Finding the biaxial strain in the (100) plane at which Ga4Ru3 (C2/m) reaches a set density

Question: which biaxial strain in the (100) plane gives Ga4Ru3 (C2/m) a density of 8.515 g/cm³, within 0.005 g/cm³? It is answered by runs with PBEsol in the unnamed code. At settings other than -1, -0.5, 0, +0.5 and +1 %, no runs are possible.

At 0 %, the first run gives 8.540 g/cm³. Here the value is too high. It is known that stretching a crystal usually lowers its density, so +0.5 % is chosen next. The run gives 8.517 g/cm³. This is within the tolerance, so the search ends here.